# Finding the share of Ga replaced by In that gives Ga3AsP2 (Cc) the wanted mean nearest-neighbour distance

This entry tracks the search for the share of Ga replaced by In that brings the mean nearest-neighbour distance of Ga3AsP2 (Cc) to 2.5427 Å, within 0.0200 Å, using r2SCAN calculations in the unnamed plane-wave code. The available runs cover 0, 33.3, 66.7, 83.3 and 100 %, and nothing in between or beyond.

A first calculation at 83.3 % comes out at 2.4949 Å. Too low so far. To see which way the value moves, we add a run at 100 %, which gives 2.5709 Å. The results for 83.3 % and 100 % bracket the target of 2.5427 Å, and there is no setting between them. Neither is within the tolerance, so the search stops without a match. The nearest result is 2.5709 Å, from 100 %. Connecting the two results by a straight line, the target is met at about 94 %.